Among 10 crystals of three elements, we look for one with a minimum direct gap of 3.9 eV ± 0.2 eV. Candidates are calculated one by one with GLLB-SC in GPAW. All calculations use structures relaxed earlier with r2SCAN.

Known beforehand is the mean atomic mass of every candidate:

| candidate | mean atomic mass (u) |
|---|---|
| AlBN2 (P3m1) | 16.45 |
| Ge5Te4S (Cm) | 90.56 |
| ZrHf3O8 (P-42m) | 62.89 |
| SnSiO4 (Cmmm) | 35.13 |
| HfTi3O8 (Pm) | 37.51 |
| Ca2TeSe (R-3m) | 71.68 |
| Al2GaAs3 (I-4m2) | 58.08 |
| ZnPbS2 (P3m1) | 84.17 |
| GaAgTe2 (I-42d) | 108.20 |
| In2AsP (Pmn2_1) | 83.88 |

For crystals of three elements, a higher mean atomic mass has mostly gone with a smaller minimum direct gap in earlier results, and the choice follows this.

Starting with ZrHf3O8, the calculation gives 7.7 eV. Too high, so next a crystal with a higher mean atomic mass: Ge5Te4S, at 90.56 u. It gives 1.1 eV. A linear estimate puts the target at a mean atomic mass of about 78.82 u. In2AsP, at 83.88 u, is the nearest remaining candidate and gives 0.6 eV. Here the rule of thumb fails: In2AsP moved the result away from the target. Mean atomic mass is not the whole story. The search goes on. Since the value is too low, the next candidate has a lower mean atomic mass: Ca2TeSe, with 71.68 u. Result: 4.0 eV. With this result the target 3.9 eV is met, and this crystal is the answer.